Target: a density of 7.705 g/cm³ for WMo3Te8 (P-6m2), within 0.008 g/cm³. The setting varied is strain along [1-100] under uniaxial stress, and each run is carried out with rVV10 in the unnamed code. The permitted settings are fixed at 0, +1, +2 and +3 %, and no other values can be requested.

A first calculation at +3 % returns 7.639 g/cm³. At this point the result is too low. It is known that stretching a crystal usually lowers its density, so the search moves to +1 %, obtaining 7.723 g/cm³.

The target is enclosed by the results at +1 % and +3 %. An intermediate setting, +2 %, returns 7.681 g/cm³. No setting meets the tolerance. The target of 7.705 g/cm³ lies between the results for the neighbouring settings +1 % and +2 %, but neither is close enough. The nearer is +1 %, at 7.723 g/cm³. A straight line between the two results reaches the target at about +1.4 %.